### Finding the biaxial strain in the (0001) plane that gives HfSnSe2S2 (P3m1) a chosen mean nearest-neighbour distance

The goal is a mean nearest-neighbour distance of 2.593 Å for HfSnSe2S2 (P3m1), with a tolerance of 0.002 Å. We vary the biaxial strain in the (0001) plane and calculate each case with PBE+D3(BJ) in VASP 6.6.1. The available settings are limited to -4.5, -3, -1.5 and 0 %. Other settings cannot be computed.

The first run, at 0 %, gives 2.607 Å. Here the result is too high. Since stretching a crystal usually moves its atoms apart, we can tell where to look rather than guess. The next run uses −3 %, and it yields 2.581 Å. Following the straight line through the last two runs leads to about −1.6 %. So the next run is at −1.5 %, which yields 2.594 Å. This meets the target of 2.593 Å within the tolerance. The search took three runs.